Finding the thickness of a film with (100) faces that gives NbPSe (Immm) its wanted surface energy

This search targets a surface energy of 1.054 J/m², within 0.020 J/m², for NbPSe (Immm). The variable is the thickness of a film with (100) faces, and PBEsol calculations in the unnamed code supply each value. We restrict the runs to 3.4, 5.1, 6.9 and 8.6 Å, and no intermediate settings are computed.

The first run, at 5.1 Å, gives 1.424 J/m². The value lies above the target. One run alone does not reveal the direction, so we try 8.6 Å next and obtain 1.458 J/m². The result moves away from the target. We turn to the other side, at 3.4 Å, and obtain 1.041 J/m². This meets the target of 1.054 J/m² within the tolerance, so no further runs are needed.